This search fixes the share of Hf replaced by V for which HfN (rock salt) reaches a volume per atom of 11.3 Å³, give or take 0.2 Å³. Calculations: r2SCAN, the unnamed code. The only settings we can calculate are 0, 25, 50, 75 and 100 %.

At 0 % the calculation returns 11.6 Å³. Since the first run already uses an extreme setting and its value is too high, the search can only move one way. 50 % is next and gives 10.3 Å³. Since the results at 0 % and 50 % bracket the target, we try 25 %, which lies in between, and get 11.2 Å³. That lies close enough to 11.3 Å³, and the search ends after three runs.